Search among crystals of space group P-1 that contain oxygen for a given volume per atom

Target: volume per atom of 11.87 Å³, within 0.10 Å³, among 15 crystals of space group P-1 that contain oxygen. Method PBE, program unnamed, one candidate per run.

Already available for all candidates is the mean atomic mass:

| candidate | mean atomic mass (u) |
|---|---|
| LiNbH3O | 19.8 |
| Sc2Al4GaInO12 | 28.7 |
| NaWH3O | 37.6 |
| In2AsO5 | 48.1 |
| Y4TiNi3O12 | 38.6 |
| NaVH3O | 15.5 |
| Gd4LuSc3O12 | 56.5 |
| Y4Ti3NiO12 | 37.5 |
| La2FeSiO6 | 45.8 |
| La2MnSiO6 | 45.7 |
| La2NiSiO6 | 46.1 |
| Li2CuW2O8 | 44.1 |
| Ba2NaCu2AgO4 | 59.7 |
| CaAl2Ga2O7 | 28.8 |
| CaGe2O5 | 33.2 |

The selection was guided by earlier results for crystals of space group P-1 that contain oxygen, according to which those with a higher mean atomic mass mostly have a larger volume per atom. For LiNbH3O, taken first, the volume per atom is found to be 10.38 Å³. To raise the value, Sc2Al4GaInO12 is calculated (mean atomic mass 28.7 u, higher): 10.76 Å³. From a straight line through the latest two points, a mean atomic mass of about 54.7 u is expected. Gd4LuSc3O12 (56.5 u) is calculated next: 13.09 Å³. The target corresponds, by a straight line through the two latest results, to a mean atomic mass of about 41.9 u. Li2CuW2O8 is closest at 44.1 u. It gives 11.27 Å³. By the linear estimate, the mean atomic mass should be about 48.2 u. Nearest among the remaining crystals: In2AsO5, 48.1 u, giving 13.93 Å³. A straight line through the last two results puts the target at a mean atomic mass of about 45.0 u. Of those left, La2MnSiO6 comes nearest (45.7 u) and gives 11.86 Å³. This matches the target within the tolerance, and the search ends with this crystal.